Which of the crystals that contain indium has the band gap I want?

The aim is a crystal with a band gap of 0.5 eV, within 0.1 eV, chosen from 13 crystals that contain indium. Candidates are calculated one by one with SCAN in VASP 6.6.1. The geometries used here come from an earlier relaxation with PBEsol, which is a different method. Each candidate comes with a known mean atomic mass, given in this table.

| candidate | structure | mean atomic mass (u) |
|---|---|---|
| GaInO3 | C2/m | 47 |
| In2SiGeO7 | Cm | 40 |
| Mn3In2Re3C2 | P-4m2 | 98 |
| Ga3InO6 | Cm | 42 |
| InCuSe2 | P3m1 | 84 |
| GaInSbP | I2_12_12_1 | 84 |
| ScAlInN3 | Imm2 | 38 |
| GaInN2 | R3m | 53 |
| AlInSbN | Pmm2 | 69 |
| InFeO3 | P6_3/mmc | 44 |
| InNi2SbO6 | R3 | 45 |
| InBAs2 | P3m1 | 69 |
| GaIn3N4 | Pm | 59 |

Among crystals that contain indium, a higher mean atomic mass has mostly gone with a smaller band gap in earlier results, so I let that steer the search.

To begin, I calculate AlInSbN and obtain a band gap of 0.0 eV. Since the value lies below the target, I choose a crystal with a lower mean atomic mass. This is GaIn3N4 (59 u), which gives 0.3 eV. A linear estimate from the last two runs gives a mean atomic mass of about 52 u. The closest candidate still available is GaInN2, at 53 u, and it comes out at 0.5 eV. That meets the target 0.5 eV within the tolerance, so the search ends with this crystal.